For Y2Sc2InN5 (I4mm), I searched for the biaxial strain in the (001) plane that gives a volume per atom of 12.660 Å³ within 0.030 Å³, using calculations with PBEsol in Quantum ESPRESSO. My calculations are limited to the settings -2, -1, 0, +1 and +2 %.

I began with a run at +1 %, which gave 12.945 Å³.

Because stretching a crystal usually gives it more volume, and my value was too high, I tried −1 % next and obtained 12.658 Å³.

That is close enough to the target of 12.660 Å³, and the search ended after two runs.